Screening crystals that contain oxygen for a set shear modulus

We have 9 crystals that contain oxygen and want one with a shear modulus of 27 GPa, give or take 2 GPa. Each candidate gets its own PBE calculation in the unnamed code. The table below shows the volume per atom of every candidate, taken from earlier calculations.

<table>
<tr><th>candidate</th><th>structure</th><th>volume per atom (Å³)</th></tr>
<tr><td>NbVO4</td><td>Pmma</td><td>17.916</td></tr>
<tr><td>SnO2</td><td>Pbcn</td><td>12.333</td></tr>
<tr><td>In2SiGeO7</td><td>Imma</td><td>10.406</td></tr>
<tr><td>Mg2SnO4</td><td>Pbam</td><td>11.509</td></tr>
<tr><td>Mg2ZrSiO6</td><td>R3</td><td>10.255</td></tr>
<tr><td>Ta2O5</td><td>Pbam</td><td>17.976</td></tr>
<tr><td>GeSn3O8</td><td>P-4m2</td><td>13.385</td></tr>
<tr><td>Sr4VAlO8</td><td>C2/m</td><td>13.180</td></tr>
<tr><td>WMo2O9</td><td>Cmmm</td><td>15.238</td></tr>
</table>

For crystals that contain oxygen, earlier results link the two properties in opposite directions: where the volume per atom is larger, the shear modulus is mostly lower. That pattern steers the search.

1. For Ta2O5, the first candidate, the calculation returns 24 GPa.
2. Since the value lies below the target, we choose WMo2O9 for its smaller volume per atom, 15.238 Å³. Its result is 106 GPa.
3. A straight line through the last two results puts the target at a volume per atom of about 17.876 Å³. Of the remaining candidates, NbVO4 comes nearest with 17.916 Å³, and it gives 27 GPa.

This crystal fits the target, and the search finishes after three runs.